## Screening crystals that contain nitrogen for a crystal with a given band gap

Among 11 crystals that contain nitrogen, we look for one with a band gap of 0.802 eV, to within 0.100 eV. Calculations use r2SCAN+rVV10 in VASP 6.6.1, one candidate per run. All structures used here come from a prior relaxation with rev-vdW-DF2.

The mean atomic masses of all candidates are available beforehand and listed here:

```
candidate,mean atomic mass (u)
B2SbN3 (C2/m),30.90
InB2N3 (P6_3/mcm),29.74
BSbN2 (P-6m2),40.15
BSbN2 (Cmm2),40.15
InB3As2N2 (Pmm2),40.64
AlB5N6 (Amm2),13.76
B2SbN (P-6m2),39.35
B2SbN3 (P6_3/mcm),30.90
AlGa3B2N6 (Amm2),28.48
InB7N8 (Cmm2),18.91
AlB5N6 (Cm),13.76
```

We choose candidates with one rule in mind: in earlier results for crystals that contain nitrogen, those with a higher mean atomic mass mostly had a smaller band gap. Candidate one: AlGa3B2N6. Result: 2.324 eV. The value is above the target. A higher mean atomic mass is therefore sought, and BSbN2 (P-6m2) (40.15 u) is calculated next, giving 0.000 eV. That's too low, so next is a crystal with a lower mean atomic mass: B2SbN3 (C2/m), at 30.90 u. It gives 0.745 eV. The value is within the tolerance, so the search ends with this crystal after three runs.